The question is which share of Ge replaced by Sn gives GeSb2Te3S (Cm) a mean nearest-neighbour distance of 2.9635 Å, with a tolerance of 0.0020 Å. rVV10 calculations in the unnamed code settle it. Runs are restricted to 0, 33.3, 66.7 and 100 %, and the search is confined to these settings.

The search begins at 0 %, with a result of 2.9531 Å. The first run used the setting at one end of the range, and its result was too low. Only settings on one side remain, so the next run used 33.3 %, which gave 2.9544 Å.

The result moved the right way, though not far enough. At 66.7 %, the next run gives 2.9647 Å. That result is within the tolerance, and the search stops after three runs.